# Mean nearest-neighbour distance of GaIn3O6 (R3) as a function of biaxial strain in the (11-20) plane

The mean nearest-neighbour distance of GaIn3O6 (R3) depends on the biaxial strain in the (11-20) plane. The setting at which it reaches 2.042 Å, within 0.002 Å, is located here by calculations with PBEsol in the unnamed plane-wave code. The available settings are restricted to -2.4, -1.2, 0, +1.2 and +2.4 %, and no intermediate values can be computed.

The initial run is made at 0 %. It gives 2.048 Å. At this stage the result is too high. It is known that stretching a crystal usually moves its atoms apart, and the search therefore moves to −2.4 %, where the value is 2.026 Å. Drawing a straight line through the two most recent results, one expects the target at roughly −0.7 %. At −1.2 %, the nearest setting to this, the value is 2.037 Å. The target of 2.042 Å lies between the results for the neighbouring settings −1.2 % and 0 %, but neither result is within the tolerance. The closer of the two is −1.2 %, with 2.037 Å. A straight line between the two results reaches the target at about −0.7 %.